Target mean nearest-neighbour distance 2.25 Å, tolerance 0.03 Å, among 14 crystals of three elements. Calculations one candidate at a time, r2SCAN in VASP 6.6.1. Known in advance for all candidates: the mean atomic mass.

```
candidate         structure  mean atomic mass (u)
Mg3PbS4                 R3m                 51.04
SnPbTe2              P4/mmm                145.28
NiCu2Ag               I-4m2                 73.41
Ti6AlSn               P-3m1                 54.11
AlIn2Sb3               P3m1                103.65
Ag2SeBr6              Fm-3m                 86.02
In2SbAs                P3m1                106.58
Zn2BeS3                Imm2                 39.33
CuSn2O3                Cmm2                 58.16
In8P3N5                P3m1                 67.59
Fe3Pd3Pt2             P-4m2                109.62
RbMnH3     cubic perovskite                 28.69
ZrHf3O8                Pmmm                 62.89
Ca2Br3Cl                 Pm                 59.22
```

The choice of candidate relies on earlier results for crystals of three elements, in which a higher mean atomic mass mostly came with a larger mean nearest-neighbour distance.

For In2SbAs, calculated first, the result is 2.70 Å. A lower mean atomic mass should lower the result. Candidate In8P3N5 (67.59 u) gives 2.27 Å. In8P3N5 meets the target with 2.27 Å, after two runs.